Locating a crystal of required density of states near the Fermi level among crystals that contain molybdenum

Which of 13 crystals that contain molybdenum has a density of states near the Fermi level of 0.13 states/eV per atom, within 0.03 states/eV per atom? The density of states near the Fermi level is calculated with PBE+rVV10L in VASP 6.6.1, one candidate at a time. The crystal structures were relaxed beforehand with PBE. The following table gives the known mean atomic mass of every candidate.

```
candidate              mean atomic mass (u)
TaMoN2 (P-3m1)                           76
WMo (P2_1/m)                            140
MoN (P6_3/mmc)                           55
WMo (Cmmm)                              140
TaMo (Cmmm)                             138
MoB2 (R-3m)                              39
FeMoB8 (C2/m)                            24
HfTiMoN3 (Imm2)                          61
WMo (R-3m)                              140
ZrMo2 (cubic Laves)                      94
WMoSi2Ge2 (Amm2)                         80
MoN (WC type)                            55
NiMoSi (half-Heusler)                    61
```

Among crystals that contain molybdenum, earlier results show a common trend: the higher the mean atomic mass, the higher the density of states near the Fermi level, in most cases. This trend directs the search.

We start with TaMo, which gives 0.73 states/eV per atom. A candidate with a lower mean atomic mass should bring the value down. The next one is MoB2, whose mean atomic mass is 39 u, and it gives 0.32 states/eV per atom. The result is above the target. The next candidate should have a lower mean atomic mass, and FeMoB8 (mean atomic mass 24 u) gives 0.10 states/eV per atom. In total three runs were needed, and the crystal found is FeMoB8, with 0.10 states/eV per atom.